Runs with PET-OMat-S in UPET determine the strain along [1-100] under uniaxial stress at which Al2AsP (R3m) has a volume per atom of 22.026 Å³, within 0.010 Å³. Only the settings -1.5, -1, -0.5 and 0 % are available for this search.

The initial setting is 0 %, and the result is 22.163 Å³. So far the result is too high, and stretching a crystal usually gives it more volume. The next run therefore uses −0.5 % and yields 22.104 Å³. A straight line through the two latest results meets the target near −1.16 %. The closest available setting is −1 %, which gives 22.048 Å³. Continuing the same way, the search tries −1.5 %, which yields 21.991 Å³. No available setting meets the target of 22.026 Å³. It lies between the results for the neighbouring settings −1.5 % and −1 %, neither of which comes close enough. The nearer one, −1 %, gives 22.048 Å³, and linear interpolation places the target near −1.19 %.